Which share of P replaced by As gives In4SbP3 (P-43m) a density of 5.60 g/cm³, to within 0.03 g/cm³? Calculations with PET-MAD-S 1.6 in UPET are used to find out. Consider only 0, 33.3, 66.7 and 100 %, since runs at any other setting are not possible here.

The run at 66.7 % returns 5.41 g/cm³. This is too low. One run does not show which direction raises the value, so a second run is made at 33.3 %. It gives 5.22 g/cm³. The previous change went the wrong way. Going to the other side, at 100 %, gives 5.58 g/cm³. The value is accepted. In total, three runs were made.